The electron affinity of films that contain oxygen and the choice of a crystal

Which of 12 films that contain oxygen reaches an electron affinity of 4.8 eV, within 0.1 eV? Each candidate is calculated in turn with PBE in VASP. All structures used here had previously been relaxed with LDA. For each candidate the band gap is known from earlier calculations and appears in the following table.

| candidate | crystal structure | film | band gap (eV) |
|---|---|---|---|
| In2O3(0001) | R-3c | 7.2 Å | 1.7 |
| NbBO4(110) | I4_1/amd | 6.5 Å | 2.8 |
| MgV2O6(110) | C2/m | 12.7 Å | 2.5 |
| AlGaO3(001) | C2/m | 11.0 Å | 1.7 |
| Ti3S2O4(001) | – | 9 Å, S at the surface | 0.5 |
| NaCNO(11-20) | R3m | 3.5 Å | 4.9 |
| ZrO2(010) | P2_1/c | 10.4 Å | 1.9 |
| SiO2(001) | P4_12_12 | 5.2 Å | 3.4 |
| SnSiO4(010) | Cmmm | 15.9 Å | 1.7 |
| NaNbO3(11-20) | R3c | 10.8 Å | 2.7 |
| Al2CO(11-20) | P-6m2 | 5.1 Å | 1.9 |
| Sc2TiSiO7(010) | Cm | 8.6 Å | 4.0 |

For films that contain oxygen, earlier results show that a larger band gap mostly goes with a smaller electron affinity, and this guides the choice. The first candidate is Al2CO(11-20), with an electron affinity of 3.0 eV. The result is too low, which points to a smaller band gap. The next candidate is therefore Ti3S2O4(001), with a band gap of 0.5 eV, and it gives 5.5 eV. Too high. Moving to a larger band gap, the next candidate is In2O3(0001) (1.7 eV), which gives 4.8 eV. The crystal sought is thus found, its value meeting the target of 4.8 eV within the tolerance.